The question was at which biaxial strain in the (001) plane the band gap of Cs2PtCl6 (Fm-3m) came to 1.981 eV, within 0.001 eV. This was answered by WC calculations in GPAW. The crystal structures had been relaxed with PBEsol before these calculations. Runs were possible only at -1.5, -0.75, 0, +0.75 and +1.5 %.

First run at 0 %: 1.978 eV. Too low. With only one point the direction was not known, so a second run followed at -0.75 %, giving 1.939 eV.

The result moved away from the target, so the setting was changed to +0.75 %, on the other side. Result: 1.979 eV. Still short of the target after a step in the right direction, so the setting was moved on to +1.5 %. Result: 1.981 eV. This result was close enough to the target of 1.981 eV, within the tolerance, and the search was finished.